To find where the density of Mo (bcc) equals 10.45 g/cm³ within 0.01 g/cm³, we vary the strain along [001] under uniaxial stress and calculate each setting with SG4 in VASP 6.6.1. We compute this quantity only at -2.4, -1.2, 0, +1.2 and +2.4 %.

Starting at 0 %, we obtain a value of 10.38 g/cm³.

Because stretching a crystal usually lowers its density and the present value is too low, we choose -2.4 % as the next setting. It gives 10.50 g/cm³.

From a linear estimate, the target lies at about -1.4 %. The nearest setting we can use is -1.2 %, and it yields 10.44 g/cm³.

This result lies within the tolerance, and the search ends.